Calculations with PBEsol in VASP 6.6.1 determine the biaxial strain in the (001) plane at which ZnSnP2 (I-42d) has a volume per atom of 22.08 Å³, to within 0.03 Å³. Runs are available only at -1, 0, +1 and +2 %.

The first run, at 0 %, gives 22.30 Å³. Current result: too high. Because stretching a crystal usually gives it more volume, the search moves to -1 %. Result: 22.07 Å³. This is within tolerance. The search ends.